Using the unnamed code with PBEsol, we determined which biaxial strain in the (100) plane brings the volume per atom of CoNiRu (P2_1/m) to 11.66 Å³, allowing a deviation of 0.01 Å³. Runs are available at 0, +0.5, +1 and +1.5 % and at no other settings.

A calculation at 0 % gives a value of 11.42 Å³. Because stretching a crystal usually gives it more volume, a result that is too low points towards +0.5 %. The calculation at that setting gives 11.50 Å³. A straight line through the last two runs reaches the target at about +1.50 %. The nearest available setting is +1.5 %, which gives 11.65 Å³. With 11.65 Å³ at +1.5 %, the target of 11.66 Å³ is reached. The search took three runs.